Objective: find the shear strain between [001] and [110] at which the mean nearest-neighbour distance of PbO2 (rutile) reaches 2.176 Å, within 0.001 Å. Method: MS1 calculations in VASP. Calculations can be carried out for 0, +1.5, +3 and +4.5 % only, and at no other setting.

The first run, at 0 %, gives 2.193 Å. First run at an extreme setting: value too high. Remaining settings are all on one side. Next run: +3 %, result 2.182 Å. Drawing a straight line through the last two points puts the target near +4.6 %. The run at +4.5 %, the closest available setting, gives 2.176 Å. The target of 2.176 Å is met within tolerance, and the search stops here.